## Screening crystals that contain mercury by band gap

The question is which of 14 crystals that contain mercury comes within 0.100 eV of a band gap of 0.922 eV. Calculations with mBJ in VASP check one candidate at a time. The crystal structures come from an earlier relaxation with PBEsol.

The mean atomic mass of every candidate is already known:

| candidate | structure | mean atomic mass (u) |
|---|---|---|
| Lu4MgHgS8 | F-43m | 84 |
| Mg2Hg3Te5 | Imm2 | 129 |
| Hg4TeSe3 | P-43m | 146 |
| Hg2TeSe | P-4m2 | 152 |
| Cd2HgTe3 | P3m1 | 135 |
| HgF2 | rutile | 80 |
| Zn3HgSeS3 | P3m1 | 71 |
| GaInHgTe4 | I-4 | 128 |
| Zn2CdHg7Te10 | P1 | 146 |
| HfHgCO | P3m1 | 102 |
| Cd2HgTe2Se | Imm2 | 127 |
| Rb3KHg2O4 | Amm2 | 76 |
| TiHgO3 | R-3c | 59 |
| Zn3Hg3TeSe5 | P31m | 110 |

Earlier results on crystals that contain mercury guide the selection. Where the mean atomic mass is higher, the band gap is mostly smaller.

1. The first calculation treats HgF2 and yields 3.449 eV.
2. The result exceeds the target. We move to a higher mean atomic mass and pick Hg2TeSe (152 u), which gives 0.000 eV.
3. The linear estimate from the last two results is a mean atomic mass of about 133 u. The nearest remaining candidate is Cd2HgTe3, at 135 u, which gives 0.898 eV.

The result matches the target of 0.922 eV within the tolerance. This is the crystal the search looks for.